# The strain along [0001] under uniaxial stress at which MgSiO3 (R-3) reaches a desired volume per atom

This search asks which strain along [0001] under uniaxial stress gives MgSiO3 (R-3) a volume per atom of 8.83 Å³, to within 0.01 Å³. Each step is an r2SCAN+rVV10 calculation in the unnamed code. Only the settings -2, -1, 0, +1 and +2 % are available for calculation.

We start at 0 % and obtain 8.71 Å³. So far the result is too low, and physics points the way: stretching a crystal usually gives it more volume. The search therefore tries +1 % and obtains 8.77 Å³.

A linear estimate from the last two results points to about +2.0 %. We run the closest setting, +2 %, and get 8.84 Å³. The value falls inside the tolerance around the target, which ends the search after three runs.